At which biaxial strain in the (0001) plane does the volume per atom of InCuSi2O6 (R3) reach 9.863 Å³, within 0.009 Å³? I answer this question with calculations using PBEsol in VASP 6.6.1. The available data are limited to the settings -0.5, 0, +0.5 and +1 %.

A first calculation at 0 % yields 9.806 Å³. The value so far is too low. Since stretching a crystal usually gives it more volume, I move to +1 %, which gives 9.923 Å³.

On a linear estimate from the last two runs, the target lies at about +0.49 %. The next run was therefore at +0.5 %, which is as close as the settings allow, and it gives 9.865 Å³. That is close enough to 9.863 Å³, and the search is complete.